We looked for the thickness of a film with (110) faces at which the ionisation energy of Mg2ZnCdO4 (P4mm) comes to 4.68 eV, allowing a tolerance of 0.02 eV. Each run used PBEsol in VASP 6.6.1. Bear in mind that we can only look at 4.4, 6.6, 8.8 and 11 Å, since those are the settings for which runs can be done here.

Starting from 4.4 Å, the first result is 5.03 eV.
The first run sat at one end of the available settings and its value came out too high. That leaves only the settings on one side, so the next run uses 6.6 Å, which gives 4.87 eV.
The direction was right, but the step fell short. The next run, at 11 Å, gives 4.68 eV.
That is close enough to the target of 4.68 eV, and the search ends.